I ask which of 8 crystals of space group Immm has a mean nearest-neighbour distance of 2.0968 Å, within 0.0300 Å, and calculate the mean nearest-neighbour distance one candidate at a time with LDA in SIESTA.

For guidance, the table below gives the known mean atomic mass of each candidate.

```
candidate   mean atomic mass (u)
ZnHg2TeSe2                 125.4
ZnCd2TeSe2                  96.0
Ga4Te3S3                    75.8
Ni3Ru2Si10                  43.9
Ag2PtH2                     82.6
VSn3O8                      44.6
Ti2MoN3                     39.0
AlO                         21.5
```

For crystals of space group Immm, earlier results indicate that the mean nearest-neighbour distance is mostly larger where the mean atomic mass is higher. This guides my choice.

I begin with ZnHg2TeSe2 and find a mean nearest-neighbour distance of 2.7548 Å. The result exceeds the target. I therefore choose Ga4Te3S3, whose mean atomic mass is lower at 75.8 u, and obtain 2.6256 Å. With the result above the target, I move to AlO, whose mean atomic mass of 21.5 u is lower. The calculation gives 1.8876 Å. A linear estimate from the last two points gives a mean atomic mass of about 36.9 u. I therefore calculate Ti2MoN3, with 39.0 u the closest remaining, and get 2.0803 Å. I therefore take this crystal as the one I was looking for, since its result meets the target within the tolerance. In total I made four runs.